## The biaxial strain in the (0001) plane at which Mg5Zn3O8 (R3m) reaches a given strain normal to the plane

The runs below search for the biaxial strain in the (0001) plane that gives Mg5Zn3O8 (R3m) a strain normal to the plane of 0.275 %, allowing 0.050 % either way. They were done with SevenNet-0 in SevenNet. The data set contains runs for -1, -0.5, +0.5 and +1 %, and for no other settings.

A first run is made at -1 %. It gives 0.517 %.

So far the value is too high. It is known that a crystal that is stretched in a plane usually gets thinner across it. This points to -0.5 % as the next setting, and the run there gives 0.260 %. The result is within the tolerance, so the search stops here.